# Finding the biaxial strain in the (100) plane that gives Co2NiSi6 (I4/mmm) a chosen mean nearest-neighbour distance

The aim was to find the biaxial strain in the (100) plane that brings the mean nearest-neighbour distance of Co2NiSi6 (I4/mmm) to 2.3250 Å, within 0.0010 Å. I calculated it with PET-OMat-S in UPET. Only the settings -1, 0, +1 and +2 % are open to calculation here.

I started at 0 %, which gives 2.3125 Å.

So far the value is too low. Since stretching a crystal usually moves its atoms apart, I moved to +1 %, which gives 2.3181 Å.

A straight line through the two latest runs points to about +2.2 %. The nearest available setting is +2 %, where I obtained 2.3245 Å.

This is within the tolerance, so I ended the search here.